Question: which of 10 sheets that contain bromine has an ionisation energy of 5.27 eV, within 0.08 eV? The ionisation energy is calculated for one candidate at a time, with r2SCAN+rVV10 in the unnamed plane-wave code.

Known band gap values for the candidates, from earlier calculations:

| candidate | form | band gap (eV) |
|---|---|---|
| CrSBr | single layer | 1.124 |
| MoTe4Br | 2 layers | 1.155 |
| LiBiBr2Cl2 | single layer | 3.441 |
| HfBrN | single layer | 2.531 |
| PbIBr | single layer | 2.819 |
| PbBr2 | single layer | 3.206 |
| NiBr2 | single layer | 1.820 |
| GeSnI2Br2 | single layer | 1.883 |
| CrBr2 | 2 layers | 0.881 |
| AlBr3 | 2 layers | 4.428 |

Guide for the choice: in earlier results for sheets that contain bromine, band gap and ionisation energy mostly rise together.

The first calculation, for PbBr2, gives 7.27 eV. Since the value is too high, a crystal with a smaller band gap is chosen next. This is CrBr2, with 0.881 eV, and it gives 5.26 eV. This is the crystal that was looked for, so the search stops here.